Tuning the lattice parameter b of Ta2Co3Mo3 (Amm2) by pressure

Target: a lattice parameter b of 5.1278 Å for Ta2Co3Mo3 (Amm2), within 0.0030 Å. Setting: pressure. Method: PET-OMAD-S in UPET. Calculations are available only at 0, 3, 6 and 9 GPa.

We start at 0 GPa. This gives 5.1480 Å. The value so far is too high. Since pressure usually shortens the lattice parameters, the next run uses 6 GPa. It gives 5.1103 Å. A straight line through the last two runs reaches the target at about 3.2 GPa. The nearest available setting is 3 GPa. It gives 5.1287 Å. The target is reached within the tolerance. In total, three runs were made.